# Finding the biaxial strain in the (10-10) plane that gives In6As5N (P31m) a chosen volume per atom

The aim is to find the biaxial strain in the (10-10) plane at which In6As5N (P31m) has a volume per atom of 25.51 Å³, within 0.03 Å³. The runs were made with r2SCAN in the unnamed plane-wave code. Runs are possible at -1, -0.5, 0, +0.5 and +1 %, and not at any setting in between.

The result of the first run, at 0 %, is 25.82 Å³.

It is known that stretching a crystal usually gives it more volume. As the value obtained so far is too high, the search moves to -1 %, and the result there is 25.52 Å³.

This is close enough to the target to fall within the tolerance, and the search finishes with two runs.